### Screening crystals of three elements for a target mean nearest-neighbour distance

This entry records a search among 12 crystals of three elements for one with a mean nearest-neighbour distance of 2.61 Å, within 0.02 Å. Candidates are calculated one after another with PBE+D3(BJ), using GPAW.

The table below gives the known mean atomic mass of every candidate.

```
candidate,mean atomic mass (u)
Bi4TeS5 (C2/m),112.4
Nb4Te3Se5 (P3m1),95.8
Ta2PdSe6 (C2/m),104.7
Sn3Se2S4 (C2/m),71.4
SiPBr (Ima2),46.3
Nb2TeSe3 (P3m1),91.7
MgSnO2 (Pmm2),43.8
NbTeS (P-3m1),84.2
ReMoSe4 (Pmma),99.7
Nb3ReS8 (R3m),60.1
NbGaSe4 (P2/m),79.8
ZrSnSe4 (C2/m),87.6
```

Earlier results for crystals of three elements show that those with a higher mean atomic mass mostly have a larger mean nearest-neighbour distance, which guides the choice of candidate.

SiPBr is tried first and gives 2.27 Å.

This is too low, so a crystal with a higher mean atomic mass is tried next: NbTeS, whose mean atomic mass is 84.2 u. It gives 2.56 Å.

On a linear estimate, the target corresponds to a mean atomic mass near 90.7 u. Among the remaining crystals Nb2TeSe3 is closest, at 91.7 u, and its result is 2.62 Å.

This crystal is therefore the one that was looked for, and no further candidates need checking.